The task is to find, among 11 point defects in crystals that contain nitrogen, one whose change in volume per atom is 11.33 % within 0.20 %. Calculations use PET-MAD-S 1.6 in UPET 0.3.1, one crystal at a time.

The distance to the site's neighbours of each candidate, known from earlier calculations:

```
candidate  crystal structure                      defect  mean distance to neighbours (Å)
W3Mo5N8                P-6m2                     4.17% P                           2.3317
ZrHfN2                 P-3m1  Ti-doped, cell of 32 atoms                           2.2416
NbN                  WC type                    12.5% Zn                           2.2605
HfWN2                    P-6                    16.7% Mo                           2.0178
Lu3Sc2N5                R-3m                       20% O                           2.3965
Nb3CN2                 P-6m2  Ta-doped, cell of 24 atoms                           2.2149
Zr7HfN8                 C2/m                     6.25% C                           2.2753
HfTi2N3                P-3m1                    16.7% Se                           2.6723
Ta8N5                 P4/mmm                    6.25% Sb                           2.2595
In3P2N                  P3m1  Si-doped, cell of 24 atoms                           2.5617
TiMoN2                 P-3m1   C-doped, cell of 36 atoms                           2.1428
```

Earlier results for point defects in crystals that contain nitrogen show that those with a larger distance to the site's neighbours mostly have a larger change in volume per atom. This guides the choice here.

W3Mo5N8 with 4.17% P is run first and yields 2.10 %. Too low, so next is Si-doped In3P2N, with its larger distance to the site's neighbours (2.5617 Å). It comes out at 4.45 %. That is too low, so a crystal with a larger distance to the site's neighbours is next: HfTi2N3 with 16.7% Se, at 2.6723 Å. It gives 11.40 %. This is the crystal the search was for, and no further candidate is checked.